# Identification of a crystal with a given density from among crystals that contain hafnium

Using PET-OMAD-S in UPET, the density is calculated for one candidate after another, in order to find which of 15 crystals that contain hafnium reaches 9.57 g/cm³ within 0.30 g/cm³.

The following table gives the mean atomic mass of all candidates, as known beforehand.

| candidate | mean atomic mass (u) |
|---|---|
| Hf4Ni4GeSn3 (P-43m) | 115 |
| HfTi2W3N6 (P3m1) | 76 |
| HfC (rock salt) | 95 |
| Hf2Ti2C3N (R-3m) | 63 |
| Hf2VC3 (C2/m) | 74 |
| Zr2HfTiN4 (P-6m2) | 58 |
| HfSi4PbN8 (Pm) | 44 |
| ZrHf2TiSi4 (Pmm2) | 76 |
| Hf2Nb2MoN5 (I4mm) | 71 |
| HfSiGe2N4O2 (P1) | 44 |
| HfTi2Mo3N6 (P3m1) | 54 |
| HfTiTaN3 (P3m1) | 75 |
| HfMo3N4 (P-3m1) | 65 |
| Hf2TaVC2 (Cm) | 102 |
| HfSiGeC (P3m1) | 73 |

Earlier results for crystals that contain hafnium show that those with a higher mean atomic mass mostly have a higher density. This guides the choice of candidates.

Starting with Zr2HfTiN4, the calculated density is 8.74 g/cm³.

As the value falls short of the target, the next candidate should have a higher mean atomic mass. This is HfMo3N4, at 65 u, which gives 10.61 g/cm³.

A straight line through the last two results puts the target at a mean atomic mass of about 61 u. Of the crystals left, Hf2Ti2C3N comes nearest, with 63 u. It gives 9.55 g/cm³.

The search is thus complete: this crystal meets the requirement within the tolerance.